Dependence of the volume per atom of SiGeO4 (Cmmm) on strain along [100] under uniaxial stress

At what strain along [100] under uniaxial stress does the volume per atom of SiGeO4 (Cmmm) reach 8.61 Å³ within 0.02 Å³? Runs with PBEsol in the unnamed code settle this. Calculations are available only at -2.4, -1.2, 0, +1.2 and +2.4 %, so the answer must be chosen from these settings.

In the first run, at -1.2 %, the value obtained is 8.54 Å³. Because stretching a crystal usually gives it more volume, a value that is too low calls for a move to +1.2 %. That setting gives 8.69 Å³.

A straight line through the last two runs reaches the target near -0.1 %. The nearest available setting, 0 %, gives 8.62 Å³. The result is within the tolerance, which ends the search after three runs.